A target effective hole mass sought within crystals that contain germanium

The question addressed here is which of 14 crystals that contain germanium reaches an effective hole mass of 1.48 mₑ, with a tolerance of 0.07 mₑ. It is answered by calculating the effective hole mass with r2SCAN in VASP 6.6.1, candidate by candidate.

For each candidate, the minimum direct gap is available from earlier work and appears in the table below.

| candidate | structure | minimum direct gap (eV) |
|---|---|---|
| HfGeO4 | Pmmn | 1.77 |
| Ti2SiGeO8 | Immm | 1.63 |
| Ge4Sn4Te7Se | Cm | 0.50 |
| ZrGeO4 | P2_1/c | 3.17 |
| Al2GeSe | I-42d | 1.72 |
| ZnGeO3 | R-3 | 3.28 |
| Ge7Te6Se | R3 | 0.87 |
| Si3Ge3N8 | P31c | 4.19 |
| Si2GeSnO8 | Pmmm | 3.20 |
| HfSi2Ge4SnO16 | Cm | 2.90 |
| Sc2ZnGeO6 | P-6m2 | 0.54 |
| MgGeN2 | I-42d | 3.16 |
| Mg2TiGeO6 | C2/m | 2.84 |
| La3Ge2N3O4 | I-4m2 | 1.49 |

Earlier results for crystals that contain germanium show that those with a larger minimum direct gap mostly have a larger effective hole mass. This trend guides the choice of the next candidate. Calculated first, Mg2TiGeO6 gives an effective hole mass of 1.01 mₑ. This lies below the target. With its larger minimum direct gap of 3.28 eV, ZnGeO3 is calculated next and gives 2.12 mₑ. A straight line through the last two results puts the target at a minimum direct gap of about 3.03 eV. Among the remaining candidates, HfSi2Ge4SnO16 comes nearest, with 2.90 eV, and it gives 1.46 mₑ. The target is reached for HfSi2Ge4SnO16, at 1.46 mₑ, after three runs in total.